At which pressure does the volume per atom of MgTiO3 (I4/mcm) reach 10.379 Å³, within 0.020 Å³? We answer this with MACE-MPA-0 calculations in MACE. The choice is limited to 0, 2, 4 and 6 GPa. A run at a setting in between is not possible.

The first run, at 4 GPa, gives 10.476 Å³.

The last run gives a value that is too high. The next setting follows from the fact that pressure lowers the volume per atom. It is 6 GPa, and it gives 10.370 Å³.

That is within the tolerance, so the search stops here.